# Search among sheets that contain selenium for a crystal with a given electron affinity

We search 9 sheets that contain selenium for an electron affinity of 3.398 eV, within 0.090 eV, with one HSE06 calculation in VASP 6.6.1 per candidate. The structures had been relaxed with r2SCAN+D3(BJ) before these calculations.

From earlier calculations, the candidates have the following band gaps.

\begin{tabular}{lrr}
\hline
candidate & form & band gap (eV) \\
\hline
Sb2TeSe2 & parallel, Se over Se & 1.06 \\
GaSe & turned 180°, Se over Se & 2.66 \\
Hf2TiSe3S3 & single layer & 1.03 \\
WMoTeSe3 & 2 layers & 1.44 \\
ZrSn3Se8 & single layer & 0.95 \\
Sb6Te7Se2 & single layer & 1.05 \\
TiSn3SeS7 & single layer & 1.33 \\
In2SeS & single layer & 2.59 \\
Sn2Se3S & 2 layers & 1.53 \\
\hline
\end{tabular}

Earlier results for sheets that contain selenium show that those with a larger band gap mostly have a smaller electron affinity, which guides the choice. First, In2SeS is calculated, giving 4.054 eV. Since the result is too high, we turn to a larger band gap and take GaSe (2.66 eV). It gives 3.405 eV. It is thus the crystal sought, identified after two runs.